### A search among crystals of space group C2/m that contain sulfur for a chosen formation energy

Calculations in CP2K 2026.2 with PBE give the formation energy of one candidate at a time. The search covers 9 crystals of space group C2/m that contain sulfur. The target is -0.1815 eV/atom, within 0.0400 eV/atom. We already have the mean atomic mass for all candidates:

```
candidate,mean atomic mass (u)
Ge4SeS3,58.2
Mn2SeS,55.2
Sn5SeS4,80.1
Pb5TeS4,129.2
Ge8Se5S3,67.0
Sb2As2Te3S3,87.2
Li2ScBiS4,49.5
Ca4VPS8,35.6
TaPb2AsS6,86.3
```

Earlier results for crystals of space group C2/m that contain sulfur show a trend. Those with a higher mean atomic mass mostly have a higher formation energy. This guides the choice.

Candidate one is Li2ScBiS4. Its calculated formation energy is -1.2784 eV/atom.

That is too low. So a crystal with a higher mean atomic mass comes next: Sb2As2Te3S3, whose mean atomic mass is 87.2 u. It gives -0.0680 eV/atom.

By a straight line through the last two points, the target needs a mean atomic mass near 83.7 u. TaPb2AsS6 is closest, at 86.3 u, and gives -0.4565 eV/atom.

After three runs, no match has turned up. The guiding rule, together with these results, places the wanted mean atomic mass between 86.3 u and 87.2 u. No candidate left to try lies inside that window. Of all the crystals computed, Sb2As2Te3S3 came nearest, with -0.0680 eV/atom.